We look for the share of O replaced by Cl at which NaCoO2 (R-3m) has a distance to the site's neighbours of 1.9640 Å. A deviation of up to 0.0300 Å is accepted. The calculations use PET-OMat-S in UPET. We can run calculations at the following settings only: 0, 7.14, 12.5 and 25 %.

The search starts at 7.14 %. The result is 2.2362 Å. The value so far is too high. The direction of change is not yet known. A run at 0 % is made to find it. It gives 1.9500 Å. This is within the tolerance of the target. The search stops here.